We look among 10 crystals that contain iridium for one whose density of states near the Fermi level is 1.309 states/eV per atom, to within 0.040 states/eV per atom. Each candidate is calculated separately with PBE in CP2K. Before these calculations, the structures had been relaxed with PBEsol. Known beforehand, the mean atomic mass of the candidates:

<table>
<tr><th>candidate</th><th>mean atomic mass (u)</th></tr>
<tr><td>LaIrP (I4_1md)</td><td>120.70</td></tr>
<tr><td>Ni2Ir2SiGe3 (Pm)</td><td>93.48</td></tr>
<tr><td>TiTaIr4 (F-43m)</td><td>166.28</td></tr>
<tr><td>Al4Cu5Ir (C2/m)</td><td>61.79</td></tr>
<tr><td>TiCo4Ir2W (Amm2)</td><td>106.48</td></tr>
<tr><td>Ir3Ru4Re (P3m1)</td><td>145.89</td></tr>
<tr><td>PtIr3 (Imm2)</td><td>192.94</td></tr>
<tr><td>Ir2Si2Ge (I4/mmm)</td><td>102.65</td></tr>
<tr><td>TiIr2W (P4/mmm)</td><td>154.04</td></tr>
<tr><td>IrRuGe2 (Pmn2_1)</td><td>109.64</td></tr>
</table>

In earlier results for crystals that contain iridium, mean atomic mass and density of states near the Fermi level mostly rise together: a higher mean atomic mass, a higher density of states near the Fermi level. That tells us where to look.

The first crystal calculated is Al4Cu5Ir. Result: 0.355 states/eV per atom.

Since that is too low, we pick a crystal with a higher mean atomic mass, namely TiIr2W at 154.04 u. It gives 0.841 states/eV per atom.

Too low. So next a crystal with a higher mean atomic mass: PtIr3, whose mean atomic mass is 192.94 u. It gives 1.382 states/eV per atom.

Since that is too high, we pick a crystal with a lower mean atomic mass, namely TiTaIr4 at 166.28 u. It gives 1.290 states/eV per atom.

That settles it. This crystal is the one looked for.